The share of S replaced by Te required for a set density of states near the Fermi level in TiSeS (single layer)

Which share of S replaced by Te gives TiSeS (single layer) a density of states near the Fermi level of 0.25 states/eV per atom, to within 0.01 states/eV per atom? Calculations with PBE in SIESTA 5.4.2 are used to find out. Structural relaxation was carried out separately, with LDA, prior to these calculations. Consider only 0, 33.3, 66.7 and 100 %, since runs at any other setting are not possible here.

The first run, at 33.3 %, gives 0.30 states/eV per atom. The value is above the target, and a single point gives no direction. We therefore try 0 %, which gives 0.25 states/eV per atom. This lies within the tolerance, and the search ends.